We look for the biaxial strain in the (001) plane at which ZnSe (zinc blende) has a minimum direct gap of 2.77 eV. A deviation of up to 0.01 eV is accepted. Each run is an mBJ calculation with VASP. We did not relax the structures again here. They had already been relaxed with PBEsol. Runs are only possible at 0, +0.75, +1.5 and +2.25 %.

Starting point: 0 %. This gives 2.87 eV. Run one sat at the edge of the available settings. The value it gave was too high. So the search can only move one way from here. Next up is +0.75 %, which gives 2.81 eV. The last two runs suggest, by a straight line, a setting of about +1.25 %. The closest we can use is +1.5 %. It gives 2.74 eV. No setting reaches the target of 2.77 eV. The results for +0.75 % and +1.5 % lie on either side of it. Neither is within the tolerance. The closest is +1.5 %, with 2.74 eV. A straight line between the two results reaches the target at about +1.18 %.